## Searching crystals that contain gallium for a wanted minimum direct gap

To find which of 12 crystals that contain gallium has a minimum direct gap of 2.697 eV within 0.200 eV, we run DD-PBE0 calculations in VASP 6.6.1, one candidate at a time. We used crystal structures relaxed earlier with r2SCAN. The candidates and their known mean atomic mass are as follows.

| candidate | structure | mean atomic mass (u) |
|---|---|---|
| Al2Ga2SbP3 | Amm2 | 51 |
| GaAlAs2 | Pmn2_1 | 62 |
| Al2GaAs3 | I-4m2 | 58 |
| Al4GaAs5 | I-4 | 55 |
| GaAlN2 | Pmn2_1 | 31 |
| Al2GaSb3 | I-4m2 | 81 |
| Al4GaP5 | I-4 | 33 |
| Al4GaSb5 | I-4 | 79 |
| Al2Ga2SbAs3 | Amm2 | 67 |
| GaAlSb2 | Pmn2_1 | 85 |
| GaAlP2 | Pmn2_1 | 40 |
| Al4GaN5 | I-4 | 25 |

Looking at earlier results for crystals that contain gallium, a higher mean atomic mass usually comes with a smaller minimum direct gap. The search makes use of this.

The first candidate is Al2Ga2SbP3, with a minimum direct gap of 0.759 eV. Since the result is below the target, the next candidate should have a lower mean atomic mass. We pick Al4GaN5 (25 u), which gives 5.482 eV. A linear estimate from the last two results points to a mean atomic mass near 40 u. The nearest remaining candidate is GaAlP2, at 40 u, which yields 2.235 eV. A straight line through the last two results puts the target at a mean atomic mass of about 38 u. Of the remaining candidates, Al4GaP5 (33 u) comes closest, and it gives 2.790 eV. It therefore matches the target of 2.697 eV, and the search is complete.